Among 10 crystals of space group Fm-3m that contain oxygen, the search is for a crystal with a volume per atom of 13.35 Å³, allowing 0.10 Å³. Each candidate's volume per atom is computed in turn with MACE-MPA-0 in MACE 0.3.16. The candidates are listed below together with their mean atomic mass, which is known beforehand.

| candidate | mean atomic mass (u) |
|---|---|
| Ba2RuSnO6 | 59.04 |
| Na2TaNbO6 | 41.58 |
| Ba2RuBiO6 | 68.07 |
| K2ZrRuO6 | 36.65 |
| SrCaHf2O6 | 58.07 |
| CaTi2SnO6 | 35.05 |
| V2CdO6 | 34.48 |
| Ca2RuBiO6 | 48.62 |
| Sr2NbSnO6 | 48.29 |
| Sr2RuBiO6 | 58.13 |

Among crystals of space group Fm-3m that contain oxygen, previous calculations indicate that a higher mean atomic mass usually goes with a larger volume per atom. This trend informs which candidate to examine next.

The first calculation, for Ba2RuSnO6, yields 14.22 Å³. Too high, then. Moving to a lower mean atomic mass leads to Ca2RuBiO6 (48.62 u), for which the calculation returns 14.72 Å³. The outcome for Ca2RuBiO6 runs against the rule of thumb and takes the value away from the target. Other factors besides the mean atomic mass must play a part, and the search continues. With the value above the target, K2ZrRuO6 is chosen for its lower mean atomic mass of 36.65 u. Its result is 13.41 Å³. With this value close to 13.35 Å³, the search has found its crystal after three runs.